## Searching crystals of space group P31m for a target mean nearest-neighbour distance

The target is a mean nearest-neighbour distance of 2.2097 Å with a tolerance of 0.0300 Å, among 12 crystals of space group P31m. Calculations use r2SCAN in VASP, one candidate at a time.

The table lists the known mean atomic mass of every candidate.

```
candidate    mean atomic mass (u)
Cd5CuO6                      60.1
Mg3Zn2CdTe6                  90.1
AlGa2In3Sb6                 103.5
TaNbN                        96.0
MgCd3Cu2O6                   48.7
Ta2Nb3WC3N3                  75.2
Cd5HgSe6                    103.0
Hf5NbC3                     113.5
Al3Ga2InN6                   34.9
Si5PbC6                      35.0
ZnCd5O6                      60.3
AlGa2Ag3S6                   56.9
```

Among crystals of space group P31m, a higher mean atomic mass has mostly gone with a larger mean nearest-neighbour distance in earlier results, and the search uses this.

We begin with Al3Ga2InN6. Its mean nearest-neighbour distance comes out as 1.9214 Å.

The value is too low. Moving to a higher mean atomic mass, we take ZnCd5O6, whose mean atomic mass is 60.3 u, and obtain 2.1050 Å.

Drawing a straight line through the last two points gives a mean atomic mass of about 74.8 u for the target. Ta2Nb3WC3N3, with 75.2 u, is the nearest remaining candidate and gives 2.1896 Å.

That matches the target of 2.2097 Å, and the search among the crystals stops here.